Goal: a lattice parameter a of 7.296 Å for Mg2ZrO4 (I-42d), within 0.003 Å, by tuning the share of O replaced by N. Calculations: r2SCAN in the unnamed code. My runs have to be done at one of 0, 3.12, 6.25 and 12.5 %.

At 0 % the result is 7.267 Å. My starting point was already at the end of the range, and the result there was too low. That leaves only one direction to go, so the next run was 3.12 %, which gave 7.279 Å. The linear estimate from the last two runs is about 7.5 %. I used 6.25 %, the closest setting, and got 7.294 Å. Done. 6.25 % gives 7.294 Å, close enough to 7.296 Å.